Calculations with r2SCAN+D3(BJ) in the unnamed code are used to find a pressure for AuBiCl4 (Cmmm). At that setting, the volume per atom should equal 27.246 Å³ within 0.200 Å³. Calculations are available only at the following settings: 0, 1.5, 3 and 6 GPa.

The first run, at 0 GPa, gives 28.576 Å³.
The current value is too high. We recall that pressure lowers the volume per atom. This points to 3 GPa as the next setting, and the calculation gives 26.355 Å³.
A linear estimate from the last two results points to about 1.8 GPa. We take the closest setting, 1.5 GPa, and obtain 27.249 Å³.
This lies within the tolerance of the target, so the search ends.